# Adjustment of the pressure to reach a chosen linear thermal expansion coefficient at 300 K for Mg (hcp)

Target: a linear thermal expansion coefficient at 300 K of 21.6 ×10⁻⁶/K for Mg (hcp), within 0.2 ×10⁻⁶/K. The setting varied is pressure, and each run is carried out with PBEsol in VASP 6.6.1. Only the settings 0, 0.5, 1 and 2 GPa are available for runs in this workflow.

We start at 0 GPa, which gives 23.3 ×10⁻⁶/K.
The first run used a setting at the end of the available range, and its result was too high. Only settings on one side therefore remain, and the next to try is 1 GPa, which gives 21.0 ×10⁻⁶/K.
With the target bracketed by 0 GPa and 1 GPa, the search continues at 0.5 GPa. The result is 21.6 ×10⁻⁶/K.
With this value inside the tolerance, the workflow finishes.